Task: find the shear strain ε_xy that gave AlN (zinc blende) a minimum direct gap of 4.30 eV, to within 0.01 eV. The calculations were done with LDA in the unnamed plane-wave code. Only 0, +0.29, +0.57, +0.86, +1.14, +1.43, +1.71 and +2 % were open to calculation, so the answer had to be chosen from among these values.

A first run was made at 0 %. It gave 4.39 eV. With the first run at the end of the available range and its result too high, every remaining candidate lay on one side. We took +0.57 % next and obtained 4.33 eV. From the last two runs, a linear estimate put the target at about +0.86 %. The nearest setting we could use was +0.86 %. It gave 4.30 eV. This was within the tolerance of the target, and the search ended after three runs.

The following table summarises the runs in the order in which they were done.

| strain (%) | minimum direct gap (eV) |
|---|---|
| 0 | 4.39 |
| 0.57 | 4.33 |
| 0.86 | 4.30 |